# The minimum optical phonon frequency of GeO2 (rutile) as a function of biaxial strain in the (110) plane

The study seeks the biaxial strain in the (110) plane at which GeO2 (rutile) has a minimum optical phonon frequency of 159.8 cm⁻¹, within 0.4 cm⁻¹. We run MACE-MPA-0 in MACE 0.3.16 to find it. Runs are available at 0, +0.75, +1.5 and +2.25 % and at no other setting.

At +2.25 %, the first calculation yields 168.5 cm⁻¹. The opening run at the edge of the range returns a value above the target. That leaves settings on one side only, and +0.75 % comes next, with a result of 163.6 cm⁻¹. The last two runs define a straight line that hits the target at about -0.41 %. We calculate at the nearest available setting, 0 %, which gives 159.7 cm⁻¹. With this the search reaches 159.8 cm⁻¹ within the tolerance and stops.